# A search among crystals of space group P2_1 for a given net spin moment per atom

Target: a net spin moment per atom of 0.507 μB, within 0.020 μB. Candidates: 12 crystals of space group P2_1. Method: PBEsol in the unnamed code, one candidate per run. For each candidate, the volume per atom is known from earlier calculations. The values are as follows.

```
candidate  volume per atom (Å³)
Fe2SiGe                  11.453
Mn2SiGe                  11.818
MnReGe2                  13.763
NbMnSn2                  18.647
FeMoSi2                  12.567
NbMnGe2                  15.005
AlCo2Si                  11.146
MnGaFeAs                 12.566
HfVO4                    10.142
CrCoSi2                  11.224
CoRuSiGe                 12.550
NbMnSi2                  13.610
```

This trend holds for crystals of space group P2_1 in earlier results: a larger volume per atom mostly means a larger net spin moment per atom. It guides the next choice. The search begins with MnGaFeAs, which gives 0.750 μB. Too high, so a crystal with a smaller volume per atom is tried: HfVO4, at 10.142 Å³, which gives 0.167 μB. Linear estimate: a volume per atom of about 11.556 Å³. Nearest remaining candidate: Fe2SiGe, at 11.453 Å³. Result: 0.449 μB. The last two results suggest, by a linear estimate, a volume per atom of about 11.723 Å³. Mn2SiGe is closest among those left, at 11.818 Å³. It yields 0.494 μB. It meets the target within the tolerance. The search ends after four runs.